Which of 9 crystals of space group R3m has a density of 5.68 g/cm³, within 0.08 g/cm³? We calculate the density with SevenNet-0+D3(BJ) in SevenNet, one candidate at a time. The table gives the known mean atomic mass of every candidate.

| candidate | mean atomic mass (u) |
|---|---|
| InAlSb2 | 96 |
| ScZnGaO4 | 35 |
| AlHgAsSe | 95 |
| InTe | 121 |
| Si6SnC7 | 27 |
| Bi3SbTe3S3 | 123 |
| ZnS | 49 |
| MnCdS2 | 58 |
| NaAsNF | 33 |

Among crystals of space group R3m, a higher mean atomic mass has mostly gone with a higher density in earlier results. This guides which candidate to try next. InAlSb2 is the first candidate. Its result is 5.00 g/cm³. Since the result is below the target, the next candidate should have a higher mean atomic mass. We choose InTe (121 u), which gives 5.69 g/cm³. This crystal meets the target within the tolerance, and no further candidates need to be checked.